Using PET-MAD-S 1.6 in UPET, the volume per atom was calculated for one candidate at a time, to find which of 15 crystals with the cubic perovskite structure reaches 48.67 Å³, within 1.00 Å³. Below are the candidates with their mean atomic mass, a property known in advance.

| candidate | mean atomic mass (u) |
|---|---|
| CsCaCl3 | 56 |
| KSnI3 | 108 |
| CsCaF3 | 46 |
| MoPbO3 | 70 |
| SrZrO3 | 45 |
| CsCaBr3 | 83 |
| CsSnI3 | 126 |
| ZnTlF3 | 65 |
| BaZrO3 | 55 |
| MgSnO3 | 38 |
| SrMoO3 | 46 |
| BaSnO3 | 61 |
| RbHgH3 | 58 |
| KNbO3 | 36 |
| LiTaO3 | 47 |

Earlier results for crystals with the cubic perovskite structure show that those with a higher mean atomic mass mostly have a larger volume per atom. This guides the choice of the next candidate.

1. The search begins with CsCaBr3, which gives 37.16 Å³.
2. Below the target, so the search turns to a higher mean atomic mass. For KSnI3, with a mean atomic mass of 108 u, the result is 47.35 Å³.
3. That is too low, so a crystal with a higher mean atomic mass comes next: CsSnI3, with a mean atomic mass of 126 u. It gives 48.18 Å³.

That matches the target of 48.67 Å³, and the search ends with this crystal.